Lattice parameter a of GeSe (single layer) as a function of share of Se replaced by Te

The search determines the share of Se replaced by Te at which the lattice parameter a of GeSe (single layer) reaches 4.15 Å to within 0.01 Å, using PBE calculations in CP2K. Results are available solely for 0, 25, 50, 75 and 100 %.

A first calculation at 100 % yields 4.26 Å.

A value above the target at the outermost setting leaves settings on one side only. The next, 50 %, yields 4.15 Å.

The target of 4.15 Å is thus met within the tolerance.